### Biaxial strain in the (111) plane required for a target Young's modulus in BN (zinc blende)

To find the biaxial strain in the (111) plane giving BN (zinc blende) a Young's modulus of 893.9 GPa (tolerance 4.0 GPa), a series of PBEsol calculations was run in Quantum ESPRESSO. Only the settings -1, -0.5, 0, +0.5 and +1 % can be run.

Run 1 at 0 % gives 875.1 GPa. The value is too low, and the direction of change is not yet known, so a second run is made at −0.5 %, giving 893.3 GPa. This is within the tolerance, and the search ends.